Calculations with r2SCAN in VASP are used to search 11 crystals of four elements for one with a volume per atom of 29.46 Å³, within 0.20 Å³. Only one candidate is calculated at a time. The mean atomic mass of each candidate is already known and is listed below.

| candidate | mean atomic mass (u) |
|---|---|
| Sc2TiPbO6 (R32) | 44 |
| ZrHfSn2O8 (P422) | 53 |
| Sc2Al2InN5 (R-3m) | 33 |
| V2WMoO8 (P1) | 42 |
| Al2Ga2SiO8 (Cm) | 27 |
| Al2Co4Si3Ge (Cm) | 45 |
| La2GaInO6 (R-3) | 56 |
| Zr2SiSnO8 (I-4m2) | 38 |
| Cd4TeSe2S (P1) | 96 |
| Na2CdSe2O6 (R-3m) | 37 |
| CaHf2PbO6 (Amm2) | 70 |

Among crystals of four elements, a higher mean atomic mass has mostly been found to go with a larger volume per atom. The choice of candidates is guided accordingly.

1. The first candidate is Sc2Al2InN5, and its volume per atom is found to be 10.44 Å³.
2. The value lies below the target. A candidate with a higher mean atomic mass is therefore needed, and Cd4TeSe2S, with 96 u, is calculated, giving 29.49 Å³.

This crystal is therefore the one sought, and the search is ended.